We searched among 12 crystals of space group I-42m for one with an effective hole mass of 1.257 mₑ, within 0.050 mₑ, calculating the effective hole mass of one candidate at a time with PBEsol in Quantum ESPRESSO 7.5. The table below lists the minimum direct gap of each candidate, taken from earlier calculations.

| candidate | minimum direct gap (eV) |
|---|---|
| BaTiAl2O6 | 1.8 |
| NaLaHf2O6 | 4.1 |
| K2CaSiO4 | 3.8 |
| MgZn3Te4 | 1.4 |
| KScTi2O6 | 2.1 |
| BaHfGa2O6 | 2.7 |
| LaScAl2O6 | 3.1 |
| KScHf2O6 | 3.3 |
| SrZrAl2O6 | 2.8 |
| KScZr2O6 | 3.2 |
| Li2AgPSe4 | 1.5 |
| LiLaTi2O6 | 2.1 |

The choice was guided by earlier results for crystals of space group I-42m: among them, a larger minimum direct gap mostly came with a larger effective hole mass.

A first run was made for SrZrAl2O6, giving 0.982 mₑ.

Since the value was below the target, the search moved to a larger minimum direct gap with KScZr2O6, at 3.2 eV, which gave 1.239 mₑ.

This crystal fell within the tolerance, so the search was complete after two runs.